A search among point defects in crystals that contain titanium for a given defect formation energy

A defect formation energy of 5.0 eV, within 0.2 eV, is sought among 16 point defects in crystals that contain titanium, calculating the candidates one by one with PBE+D3(BJ) in GPAW. Earlier calculations give the outward shift of the neighbours of each candidate, as listed in the table below.

| candidate | crystal structure | defect | mean outward shift of neighbours (Å) |
|---|---|---|---|
| HfTiN2Cl2 | Pmm2 | Cl vacancy (next to 2 Ti), cell of 23 atoms | 0.146 |
| TiS2 | CdI2 type | Ti vacancy, cell of 26 atoms | 0.030 |
| TiSnSeS3 | P3m1 | Sn-on-Se antisite, cell of 24 atoms | 0.066 |
| ZrTiS4 | P-3m1 | Zr vacancy, +1% biaxial strain in the (0001) plane, cell of 23 atoms | -0.039 |
| TiVS4 | P-3m1 | V vacancy, −2.4% biaxial strain in the (0001) plane, cell of 23 atoms | -0.054 |
| TiSn3Se8 | P2/m | Se vacancy (site 1 of 3), cell of 23 atoms | 0.219 |
| Hf4TiS10 | C2/m | S vacancy (site 2 of 5), cell of 29 atoms | 0.292 |
| TiMoSe4 | P-6m2 | Mo vacancy, cell of 23 atoms | -0.022 |
| TiAsCl | P3m1 | As vacancy, +1% biaxial strain in the (0001) plane, cell of 26 atoms | 0.385 |
| HfTiSn2S8 | P3m1 | S vacancy (site 2 of 8), cell of 35 atoms | 0.001 |
| ZrTiSe2S2 | P3m1 | S vacancy (next to 3 Zr), −3% biaxial strain in the (0001) plane, cell of 23 atoms | 0.024 |
| TiSnSe4 | P-3m1 | Ti vacancy, cell of 23 atoms | -0.097 |
| Ti2SeS3 | P3m1 | Se vacancy, cell of 23 atoms | 0.244 |
| HfTiTe4 | P-3m1 | Te vacancy (next to 3 Hf), cell of 23 atoms | -0.044 |
| HfTi4Se10 | P-3m1 | Ti vacancy (site 2 of 2), cell of 44 atoms | -0.112 |
| TiMoS4 | P-6m2 | Mo-on-Ti antisite, cell of 24 atoms | -0.011 |

In point defects in crystals that contain titanium, as earlier results show, the defect formation energy mostly falls as the outward shift of the neighbours rises, being lower where the outward shift of the neighbours is larger, and the choice follows this.

1. First, the Ti vacancy in HfTi4Se10 is calculated, giving 5.9 eV.
2. Since the result lies above the target, the next candidate should have a larger outward shift of the neighbours. The choice is the V vacancy in TiVS4 (-0.054 Å), giving 4.9 eV.

This crystal matches the target, and the search ends here.